Target: an elastic constant C11 of 144 GPa, within 4 GPa, among 8 crystals that contain calcium. Candidates are computed in turn with vdW-DF-cx in SIESTA.

The table lists the mean nearest-neighbour distance of each candidate, as known from earlier calculations.

| candidate | mean nearest-neighbour distance (Å) |
|---|---|
| CaZnTe2 (R-3m) | 2.9769 |
| CaMgGe (half-Heusler) | 2.9267 |
| CaS (rock salt) | 2.8332 |
| CaAl2S4 (spinel) | 2.4968 |
| Ca3PbO (Pm-3m) | 2.6072 |
| CaAl2 (P6/mmm) | 2.8539 |
| BaCaNb2O6 (Fm-3m) | 2.1915 |
| CaSiF6 (Fm-3m) | 1.7874 |

The choice is guided by earlier results for crystals that contain calcium: a larger mean nearest-neighbour distance has mostly come with a lower elastic constant C11. The first candidate, CaMgGe, gives 96 GPa. Since the result falls short of the target, the next candidate is chosen with a smaller mean nearest-neighbour distance. This is CaS, with a mean nearest-neighbour distance of 2.8332 Å, and its calculation yields 142 GPa. The result meets the target of 144 GPa, which ends the search with this crystal.